The runs below search 8 films with (10-10) faces for one with a surface energy of 2.30 J/m², within 0.10 J/m². Candidates are taken in turn, and each is calculated with PET-OMat-S in UPET 0.3.1.

For each candidate, the mean nearest-neighbour distance is already available from earlier calculations and is collected in the table that follows.

```
candidate        crystal structure    film  mean nearest-neighbour distance (Å)
ZnSe(10-10)                 P6_3mc   3.5 Å                                2.401
Ni2Ge(10-10)              P6_3/mmc  10.3 Å                                2.378
TiMoC2(10-10)                 R-3m   4.4 Å                                2.004
NiS(10-10)               NiAs type   8.8 Å                                2.329
ZrHf2C3(10-10)               P-3m1   8.6 Å                                2.189
Zr3C2N(10-10)               P6_322   4.9 Å                                2.144
HfGaCo(10-10)                P-62m  11.9 Å                                2.525
Ni2RuSi6(10-10)              P-3m1  13.3 Å                                2.339
```

For films with (10-10) faces, earlier results show that the mean nearest-neighbour distance and the surface energy mostly move in opposite directions, with a larger mean nearest-neighbour distance usually meaning a lower surface energy. This pattern guided which candidates were tried.

The search begins with TiMoC2(10-10), and the calculation gives 3.19 J/m². That result is too high, so the next candidate is a crystal with a larger mean nearest-neighbour distance: Zr3C2N(10-10), whose mean nearest-neighbour distance is 2.144 Å. It gives 2.36 J/m². That result matches the target of 2.30 J/m², so this crystal is the one that was sought.